We have 12 crystals that contain scandium and want the one whose formation energy is -0.8885 eV/atom, within 0.1000 eV/atom. Each candidate gets its own r2SCAN calculation in the unnamed plane-wave code, one after another. To start with, this is the mean nearest-neighbour distance of each candidate from earlier calculations:

| candidate | structure | mean nearest-neighbour distance (Å) |
|---|---|---|
| YSc3Cu4 | Im-3m | 2.8543 |
| BaSc2ZrO6 | P4/mmm | 2.1408 |
| YScIn2N4 | R-3m | 2.3273 |
| ScBiO3 | I4/mcm | 2.1387 |
| BaCaScTaO6 | F-43m | 2.1700 |
| Sc4S3O3 | R32 | 2.2583 |
| Y2Sc5GaN8 | P4/mmm | 2.2207 |
| Sc2TaBiO8 | I-4 | 1.9947 |
| Sc6As2S | C2/m | 2.6371 |
| Sc2FeGe2Sn4 | I4/mmm | 2.6572 |
| ScGa2InSe6 | P-3m1 | 2.5677 |
| ScGa2Ru | Heusler | 2.7073 |

We lean on earlier results for crystals that contain scandium here, which show that those with a larger mean nearest-neighbour distance mostly also have a higher formation energy.

The first calculation is for YSc3Cu4, and the result is -0.2530 eV/atom. The value lies above the target. A crystal with a smaller mean nearest-neighbour distance should help, so ScGa2Ru (2.7073 Å) is next, giving -0.5676 eV/atom. Following a straight line through the last two results lands at a mean nearest-neighbour distance near 2.5574 Å. ScGa2InSe6, at 2.5677 Å, is the nearest remaining match, and it gives -0.8660 eV/atom. With that result, close to -0.8885 eV/atom, this crystal is the one the search was looking for.